### Finding a target ionisation energy among films with (11-20) faces

Here we search 11 films with (11-20) faces for an ionisation energy of 5.766 eV, allowing 0.050 eV. The calculations use LDA in VASP and treat one candidate at a time. For reference, we list the band gap of each candidate. These values come from earlier calculations.

| candidate | crystal structure | film | band gap (eV) |
|---|---|---|---|
| MgZnO2(11-20) | R3m | 8.0 Å | 1.853 |
| GaInBiAs(11-20) | P3m1 | 6.5 Å | 0.386 |
| NaSnP(11-20) | P6_3mc | 5.8 Å | 0.931 |
| CdHgSeS(11-20) | P3m1 | 4.2 Å | 1.771 |
| Hg2TeSe(11-20) | P3m1 | 6.6 Å | 1.004 |
| Zn2SeS(11-20) | P3m1 | 3.8 Å | 2.775 |
| AlBAs2(11-20) | R3m | 9.1 Å | 0.339 |
| Mg2ZnCdO4(11-20) | P3m1 | 4.9 Å | 1.839 |
| GeSn2C(11-20) | R3m | 5.8 Å | 0.172 |
| Zr2HfS6(11-20) | P-3m1 | 9.3 Å | 0.412 |
| InAgAsI(11-20) | R3m | 6.5 Å | 0.928 |

The choice is guided by what earlier results show for films with (11-20) faces. Within this group, a larger band gap mostly comes with a higher ionisation energy.

The first candidate is GeSn2C(11-20), and its ionisation energy comes out as 4.581 eV. That lies below the target, so we look for a larger band gap. The choice is MgZnO2(11-20), whose band gap is 1.853 eV, and the result is 5.735 eV. With this, the target of 5.766 eV is met, and the search among the crystals ends.